Screening crystals that contain cadmium for a given band gap

I search 13 crystals that contain cadmium for a band gap of 2.730 eV ± 0.100 eV, calculating one candidate after another with mBJ in VASP. The crystal structures were relaxed beforehand with PBEsol. The mean atomic mass is already known for each candidate, as listed below.

| candidate | structure | mean atomic mass (u) |
|---|---|---|
| CdTiO3 | R-3 | 41.65 |
| CdS | wurtzite | 72.23 |
| Zn4CdSe5 | I-4m2 | 76.88 |
| CdSnO3 | Cm | 55.82 |
| CdCO3 | R-3c | 34.48 |
| CdHgS2 | R3m | 94.28 |
| Cd6TeSe3S2 | C2 | 91.92 |
| ZnIn4CdO8 | F-43m | 54.65 |
| Mg2Zn3CdO6 | Pmmm | 37.76 |
| Cd4HgSe4S | R3m | 99.82 |
| Zn3Cd3SeS5 | Cm | 64.39 |
| MgZn4Cd3O8 | R-3m | 46.94 |
| HfCd2SnO6 | P4/m | 61.80 |

For crystals that contain cadmium, earlier results show mean atomic mass and band gap mostly moving in opposite directions: a higher mean atomic mass usually means a smaller band gap. I pick candidates accordingly.

The search begins with Cd6TeSe3S2, with a band gap of 1.947 eV.

Since the value falls short, I move to a lower mean atomic mass and choose Zn4CdSe5 (76.88 u). The result is 2.563 eV.

The linear estimate from the last two runs is a mean atomic mass near 72.80 u. The closest remaining candidate is CdS, at 72.23 u. It gives 2.742 eV.

The result is close enough to 2.730 eV. I take this crystal as the answer.